Target: a minimum optical phonon frequency of 33.90 cm⁻¹, within 3.00 cm⁻¹, among 13 crystals that contain arsenic. Each candidate is calculated with r2SCAN in the unnamed code, one after the other.

Earlier calculations provide the mean nearest-neighbour distance for the candidates as follows.

| candidate | mean nearest-neighbour distance (Å) |
|---|---|
| In6SbAs2P3 (P31m) | 2.601 |
| ZnGeAs2 (I-42d) | 2.445 |
| Ga4As3P (Amm2) | 2.409 |
| Al2In2AsP3 (Amm2) | 2.439 |
| GaInAsN (I2_12_12_1) | 2.184 |
| In4SbAsP2 (Cm) | 2.604 |
| Na4HgAs2 (R-3m) | 2.775 |
| Ta6As5P (P-62m) | 2.582 |
| Ga5Sb3As2 (Imm2) | 2.529 |
| GaB4AsP4 (R3m) | 2.012 |
| Ga5Sb4As (R3m) | 2.592 |
| Al4GaAs5 (I-4) | 2.457 |
| Ga4AsP3 (P3m1) | 2.375 |

Earlier results for crystals that contain arsenic show that those with a larger mean nearest-neighbour distance mostly have a lower minimum optical phonon frequency. The search uses this to choose the next candidate. Calculation of Ta6As5P comes first and gives 114.24 cm⁻¹. Since the value is above the target, a crystal with a larger mean nearest-neighbour distance is chosen next. This is Na4HgAs2, at 2.775 Å, and it gives 31.90 cm⁻¹. That is within the tolerance, which ends the search with this crystal.